### Screening films that contain phosphorus for a target electron affinity

I looked for an electron affinity of 4.20 eV, within 0.05 eV, among 10 films that contain phosphorus. Each candidate was calculated in turn, using HSE06 in VASP. Before these runs, the structures were relaxed with a different method, PBE.

The table lists the band gap of every candidate. These values come from earlier calculations.

<table>
<tr><th>candidate</th><th>crystal structure</th><th>film</th><th>band gap (eV)</th></tr>
<tr><td>Al5As4P(11-20)</td><td>R3m</td><td>4.0 Å</td><td>2.714</td></tr>
<tr><td>Al3As2P(11-20)</td><td>P3m1</td><td>8.0 Å</td><td>1.915</td></tr>
<tr><td>InBPN(11-20)</td><td>R3m</td><td>5.1 Å</td><td>0.642</td></tr>
<tr><td>In2PN(11-20)</td><td>P3m1</td><td>7.8 Å</td><td>1.206</td></tr>
<tr><td>Al3Sb2P(100)</td><td>I-4m2</td><td>4.2 Å</td><td>1.911</td></tr>
<tr><td>GaInAsP(11-20)</td><td>R3m</td><td>4.1 Å</td><td>2.496</td></tr>
<tr><td>In2BiP(110)</td><td>–</td><td>10 Å, P at the surface</td><td>0.286</td></tr>
<tr><td>K4BeAsP(11-20)</td><td>R3m</td><td>14.2 Å</td><td>0.950</td></tr>
<tr><td>In2SbP(11-20)</td><td>P3m1</td><td>6.7 Å</td><td>1.301</td></tr>
<tr><td>Al3PN2(110)</td><td>Cmc2_1</td><td>5.0 Å</td><td>2.866</td></tr>
</table>

I chose by band gap. In earlier results for films that contain phosphorus, crystals with a larger band gap mostly have a smaller electron affinity.

I started with Al3Sb2P(100), which gave 3.54 eV. The value was too low, so the next candidate needed a smaller band gap. In2SbP(11-20) has 1.301 eV. Its result was 4.10 eV. A straight line through the last two results puts the target at a band gap of about 1.192 eV. Of those left, In2PN(11-20) comes nearest, at 1.206 eV. It gave 4.44 eV. The search came up empty after three runs. For a target of 4.20 eV, the results and the search rule say the band gap should lie between 1.206 eV and 1.301 eV. No untried candidate does. In2SbP(11-20) was the closest, at 4.10 eV.